At what thickness of a film with (001) faces does the ionisation energy of GaN (rock salt) reach 5.303 eV, within 0.005 eV? Calculations with HSE06 in VASP are used to answer this. The structures used here had been relaxed with PBE in a previous step. The available settings are limited to 6.4, 8.5, 10.7 and 12.8 Å.

We start at 6.4 Å, which gives 5.213 eV.
The first run sat at the limit of the available settings and fell short of the target. The next run, with 10.7 Å, gives 5.303 eV.
This meets the target of 5.303 eV within the tolerance, and no further runs are needed.